### Which of the crystals that contain nitrogen reaches the wanted lattice thermal conductivity at 300 K?

Which of 12 crystals that contain nitrogen has a lattice thermal conductivity at 300 K of 333 W/(m K), within 2 W/(m K)? We calculate the lattice thermal conductivity at 300 K one candidate at a time with PET-OMAD-S+D3(BJ) in UPET.

The following table collects the Debye temperature of the candidates from earlier calculations.

| candidate | elastic Debye temperature (K) |
|---|---|
| Sc2Ga3InN6 (P-3m1) | 625 |
| AlN (wurtzite) | 911 |
| Sc2GaIn2N5 (R3m) | 573 |
| Y2ScGaN4 (R3m) | 557 |
| ScAl2GaN4 (R3m) | 901 |
| AlGaIn4N6 (P3m1) | 423 |
| LuInN2 (I4_1/amd) | 483 |
| Sc2AlIn2N5 (R3m) | 645 |
| Y3Sc2InN6 (P-3m1) | 626 |
| YSc2InN4 (C2/m) | 644 |
| Sc2Al3InN6 (P-3m1) | 839 |
| YSc2In2N5 (R3m) | 593 |

Among crystals that contain nitrogen, a higher Debye temperature mostly goes with a higher lattice thermal conductivity at 300 K, according to earlier results. The search uses this to pick candidates. We start with Sc2AlIn2N5, which gives 9 W/(m K). To bring the value up, we take AlN, a crystal with a higher Debye temperature of 911 K. The result is 333 W/(m K). This is the crystal in question, and the search ends after two runs.